**On locating a prescribed maximum zone-centre phonon frequency without LO shift among crystals of space group P-3m1**

The following question is considered: which of 12 crystals of space group P-3m1 has a maximum zone-centre phonon frequency without LO shift of 266 cm⁻¹, within 20 cm⁻¹? The maximum zone-centre phonon frequency without LO shift is obtained with PET-OMat-S in UPET 0.3.1, one candidate after another. From earlier calculations, the mean nearest-neighbour distance is known for each of the candidates. The table below gives these values.

| candidate | mean nearest-neighbour distance (Å) |
|---|---|
| CeAg2As2 | 2.7387 |
| ZrWN2 | 2.2303 |
| LiIrS2 | 2.4696 |
| Ge3C | 2.1221 |
| Fe3Pd | 2.4984 |
| HgPd2Se3 | 2.5657 |
| MnTl2CoBr6 | 2.7760 |
| Sc2ZrN3 | 2.2630 |
| Hf3TiNb2N6 | 2.2220 |
| Ni7RuSi4 | 2.3419 |
| NiCuTe2 | 2.6778 |
| CaCdO2 | 2.2996 |

The choice is guided by a trend seen in earlier results for crystals of space group P-3m1: among them, a larger mean nearest-neighbour distance mostly goes with a lower maximum zone-centre phonon frequency without LO shift. The calculation is first performed for LiIrS2, yielding a maximum zone-centre phonon frequency without LO shift of 341 cm⁻¹. A crystal with a larger mean nearest-neighbour distance is needed because the last value is too high. The choice falls on HgPd2Se3 (mean nearest-neighbour distance 2.5657 Å), which gives 234 cm⁻¹. From a straight line through the two most recent results, a mean nearest-neighbour distance of about 2.5370 Å is expected to meet the target. The next candidate is Fe3Pd, whose mean nearest-neighbour distance of 2.4984 Å comes closest, and the result is 271 cm⁻¹. This crystal is therefore the one that was sought, and the search ends.